## Determination of the share of Si replaced by C that yields a prescribed density in Si3GeSn2N8 (Pm)

At which share of Si replaced by C does the density of Si3GeSn2N8 (Pm) come to 4.80 g/cm³, within 0.03 g/cm³? This is determined below with PBE in VASP 6.6.1. The settings considered here are restricted to 0, 33.3, 66.7 and 100 %.

At 100 %, a value of 5.30 g/cm³ is obtained.

The first calculation used the setting at one end of the range and gave a value above the target. The search was accordingly restricted to the remaining side, where 66.7 % yielded 4.93 g/cm³.

The previous step fell short in the right direction. The next run is therefore made at 0 %, giving 4.69 g/cm³.

A straight line through the last two runs reaches the target at about 31 %. The nearest available setting, 33.3 %, gives 4.81 g/cm³.

The result is therefore sufficiently close to the target of 4.80 g/cm³, and no further runs were needed.